Search over 11 crystals of space group P2 for an effective electron mass of 0.65 mₑ, within 0.04 mₑ. One PBEsol calculation per candidate, run in SIESTA. Earlier calculations give the minimum direct gap of each candidate:

```
candidate   minimum direct gap (eV)
Li6NbAsO8                     3.091
Li6SbAsO8                     2.806
ZrHfSiO6                      4.960
Si2GeSnSe8                    1.228
SiGe2SnO8                     1.701
Si2GeSnO8                     2.756
SiGeSnO6                      2.620
SiGe2PbO8                     0.693
ZrSiGeO6                      4.533
LaYTa2O8                      4.110
ZrHf2TiO8                     2.995
```

Earlier results for crystals of space group P2 show that those with a larger minimum direct gap mostly have a larger effective electron mass. This guides the choice of the next candidate.

First candidate: SiGeSnO6, effective electron mass 0.50 mₑ. The result is too low. Moving to a larger minimum direct gap, ZrHf2TiO8 at 2.995 eV gives 0.82 mₑ. A linear estimate puts the target at a minimum direct gap of about 2.796 eV. Li6SbAsO8 comes nearest with 2.806 eV and yields 0.58 mₑ. Outcome of the search: no match. By the guiding rule and the data, the wanted minimum direct gap lies between 2.806 eV and 2.995 eV, and no untried candidate has a value between these two. Runs made: three runs. Closest value: 0.58 mₑ, for Li6SbAsO8.